One at a time, 12 crystals that contain tin are calculated with LDA in SIESTA 5.4.2 until one gives a formation energy of -2.22 eV/atom within 0.10 eV/atom.

Each candidate's mean atomic mass, available beforehand, is tabulated below.

\begin{tabular}{lrr}
\hline
candidate & structure & mean atomic mass (u) \\
\hline
CaSnO2 & Pmma & 47.70 \\
CaLi2SnO4 & P-3m1 & 29.58 \\
MgSnO2 & R3m & 43.75 \\
Ca3SnS & Pm-3m & 54.20 \\
Si2Ge2Sn & Cm & 64.03 \\
Ge5Sn2C & P3m1 & 76.57 \\
MgSn7O8 & I4mm & 61.45 \\
CaSnO3 & P4mm & 41.36 \\
In2Sn & antifluorite & 116.12 \\
TiSnTe4 & P3m1 & 112.83 \\
In5Ag3Sn3Sb & Amm2 & 114.63 \\
ZrSnPb2O6 & P4mm & 72.03 \\
\hline
\end{tabular}

Among crystals that contain tin, a higher mean atomic mass has mostly gone with a higher formation energy in earlier results. The choice of candidates follows this trend. For Si2Ge2Sn, the first candidate, the calculated formation energy is 0.07 eV/atom. A lower mean atomic mass is needed, and CaLi2SnO4 (29.58 u) is calculated next, returning -2.30 eV/atom. Since this agrees with the target of -2.22 eV/atom, the search ends with this crystal.